Searching crystals of space group P-4m2 for a wanted band gap

Question: which of these 12 crystals of space group P-4m2 reaches a band gap of 1.739 eV, within 0.100 eV? We answer it with vdW-DF-C09 in SIESTA, one candidate per run. Before these calculations, the structures were relaxed with a different method, PBEsol. We already know the mean atomic mass of all candidates. The table gives it.

```json
[
  {"candidate": "GaAlP2", "mean atomic mass (u)": 40},
  {"candidate": "ZrHfO4", "mean atomic mass (u)": 56},
  {"candidate": "AlInP2", "mean atomic mass (u)": 51},
  {"candidate": "FeCo3Ni3Pt", "mean atomic mass (u)": 75},
  {"candidate": "AlBN2", "mean atomic mass (u)": 16},
  {"candidate": "Ba2Mg4Pb3Sb", "mean atomic mass (u)": 112},
  {"candidate": "GaAlN2", "mean atomic mass (u)": 31},
  {"candidate": "Nb6AlPt", "mean atomic mass (u)": 97},
  {"candidate": "HfSnO4", "mean atomic mass (u)": 60},
  {"candidate": "AlBP2", "mean atomic mass (u)": 25},
  {"candidate": "HfGeO4", "mean atomic mass (u)": 53},
  {"candidate": "HfSiO4", "mean atomic mass (u)": 45}
]
```

Among crystals of space group P-4m2, the band gap is mostly smaller where the mean atomic mass is higher. This is known from earlier results. We choose candidates with it in mind.

1. The search begins with Nb6AlPt, which gives 0.000 eV.
2. This is too low. So we pick a crystal with a lower mean atomic mass: HfSnO4, with 60 u. It gives 1.805 eV.

So this crystal is the one we wanted. We stop.